Using VASP and HSE06+D3, a series of runs was performed on CO2 (Pnma) to locate the pressure at which its effective hole mass equals 3.43 mₑ within 0.03 mₑ. The setting may take the values 0, 0.5, 1, 1.5 and 2 GPa and no others.

At 0 GPa, the initial calculation yields 3.96 mₑ. The value from the first run, taken at an end of the range, was too high. Since the search cannot go further in that direction, it proceeds to 0.5 GPa, where the value is 3.72 mₑ. A linear estimate from the last two results places the target near 1.10 GPa, so the next run is made at 1 GPa, yielding 3.55 mₑ. The last two runs, joined by a straight line, point to approximately 1.35 GPa. At 1.5 GPa, the closest available setting, the value is 3.41 mₑ. This value meets the target within the tolerance, and the search is therefore complete.

For reference, the runs are summarised below in the order of their execution.

| pressure (GPa) | hole mass (mₑ) |
|---|---|
| 0 | 3.96 |
| 0.5 | 3.72 |
| 1 | 3.55 |
| 1.5 | 3.41 |